# Progress on adjusting strain along [100] under uniaxial stress to bring the density of states near the Fermi level of Mn3CuAu2Sn2 (Amm2) to a target value

We want to find the strain along [100] under uniaxial stress at which the density of states near the Fermi level of Mn3CuAu2Sn2 (Amm2) comes to 0.65 states/eV per atom, to within 0.01 states/eV per atom, using vdW-DF-C09 calculations in SIESTA 5.4.2. The available settings are -1, 0, +1 and +2 %, and any answer must come from this list.

The first run, at 0 %, gives 0.68 states/eV per atom.
Too high, and with one run we do not know in which direction to change the setting. The second run, at −1 %, gives 0.65 states/eV per atom.
That meets the target of 0.65 states/eV per atom within the tolerance, which ends the search after two runs.